The question is at which thickness of a film with (11-20) faces the electron affinity of ZnSe (R3m) reaches 3.480 eV, within 0.030 eV. Calculations with HSE06 in the unnamed code answer it. No runs can be made at settings other than 4, 6, 8 and 10 Å.

The first run is made at 8 Å. It gives 3.397 eV.

The value falls short of the target. One result does not fix the direction. A second run at 10 Å yields 3.469 eV.

The condition is fulfilled. No further runs are needed.